**Finding the biaxial strain in the (10-10) plane that gives SiGe (R-3m) a chosen density**

This example asks at which biaxial strain in the (10-10) plane the density of SiGe (R-3m) equals 3.750 g/cm³, to within 0.009 g/cm³. We answer it by calculations in the unnamed code with PBE. Calculations are available only at the following settings: 0, +1, +2 and +3 %.

At 0 %, the first calculation gives 3.802 g/cm³. The value so far is too high. Since stretching a crystal usually lowers its density, the next setting should lie on the side this indicates, so we try +1 %. It gives 3.744 g/cm³. This lies close enough to the target, and we stop here. Interpolated between the runs, the value would equal 3.750 g/cm³ at about +0.90 %.